Which biaxial strain in the (001) plane brings Mg3AsP (Pmm2) to the wanted minimum direct gap?

This report tracks a search: we vary the biaxial strain in the (001) plane for Mg3AsP (Pmm2) until its minimum direct gap reaches 1.738 eV within 0.002 eV, calculating with r2SCAN in VASP 6.6.1. We restrict the search to 0, +1, +2 and +3 %, since the setup allows runs at these settings only.

The first run, at 0 %, gives 1.743 eV.

At the outermost setting the first run gives a value that is too high. The remaining candidates all lie on one side, and the next run, with +1 %, gives 1.738 eV. This lies within the tolerance, and the search closes after two runs.